At which pressure does the density of TiPd4Ge (P-6m2) reach 10.577 g/cm³, within 0.020 g/cm³? Calculations with PBEsol in CP2K answer this. Runs can be made at 0, 3, 6 and 9 GPa only.

The search starts at 0 GPa. This gives 10.114 g/cm³. So far the value was too low. The search moved to 6 GPa because pressure raises the density. This run gave 10.428 g/cm³. By a linear estimate, the target lies at about 8.8 GPa. The run is made at 9 GPa, the nearest possible setting. It yields 10.571 g/cm³. The value is within the tolerance of the target, so the search stopped.